The mean nearest-neighbour distance of InP (zinc blende) as a function of shear strain between [110] and [001]

The goal is a mean nearest-neighbour distance of 2.5413 Å for InP (zinc blende), within 0.0008 Å. We vary the shear strain between [110] and [001] and calculate with PET-MAD-S 1.6 in UPET 0.3.1. Calculations are available only at 0, +1.2, +2.4 and +3.6 %.

The search begins at 0 %, with a result of 2.5562 Å.

The search began at an end of the available settings. That result exceeds the target. The next candidate is +2.4 %, on the only side left. It yields 2.5456 Å.

Drawing a straight line through the last two results points to about +3.4 %. At the nearest setting, +3.6 %, the result is 2.5412 Å.

The target is reached within the tolerance. In total, three runs were made.

A full list of the runs, in order, is given below.

| strain (%) | mean nearest-neighbour distance (Å) |
|---|---|
| 0 | 2.5562 |
| 2.4 | 2.5456 |
| 3.6 | 2.5412 |